Goal: find, among 11 films that contain zinc, a crystal whose electron affinity is 3.8 eV give or take 0.1 eV. Method: HSEsol, code: VASP, one crystal per run. We did not relax the structures again here. They come from an earlier relaxation with r2SCAN.

From earlier calculations we already know the band gap of every candidate. Here they are:

| candidate | crystal structure | film | band gap (eV) |
|---|---|---|---|
| ZnSiN2(11-20) | P3m1 | 9.1 Å | 2.30 |
| LaZnSbO(100) | P4/nmm | 4.2 Å | 1.25 |
| MgZn3CdSe5(100) | Imm2 | 6.1 Å | 2.63 |
| ZnHg2Te3(010) | Imm2 | 13.8 Å | 1.22 |
| Zn5TeSeS3(010) | Imm2 | 7.9 Å | 2.41 |
| MgZn2CdO4(010) | Amm2 | 8.0 Å | 0.65 |
| ZnSnSb2(110) | I-42d | 4.4 Å | 1.01 |
| MgZnO2(11-20) | R-3m | 7.5 Å | 2.25 |
| ZnHgTeSe(11-20) | R3m | 4.3 Å | 2.38 |
| MgZn4S5(11-20) | R3m | 5.8 Å | 3.81 |
| MgZnSe2(10-10) | R-3m | 5.5 Å | 1.86 |

Earlier results tell us that for films that contain zinc, the electron affinity is mostly smaller when the band gap is larger. That guides the choice here.

We start with Zn5TeSeS3(010), which gives 3.3 eV.

That is too low, so next we take a crystal with a smaller band gap: MgZnSe2(10-10), whose band gap is 1.86 eV. It gives 3.8 eV.

This is close enough to the target of 3.8 eV, and the search ends with this crystal after two runs.